I tried to determine the biaxial strain in the (111) plane at which InAs (zinc blende) reaches a volume per atom of 27.50 Å³, allowing a deviation of 0.07 Å³. All runs were done with PBEsol+D3(BJ) in SIESTA. The settings available to me were -1.2, 0, +1.2 and +2.4 %, and no others.

For a starting point I chose 0 %. This gave 27.96 Å³.

Because stretching a crystal usually gives it more volume, and my value was too high, I tried -1.2 % next and obtained 27.51 Å³.

Since this lies within the tolerance, I took it as the final result and stopped.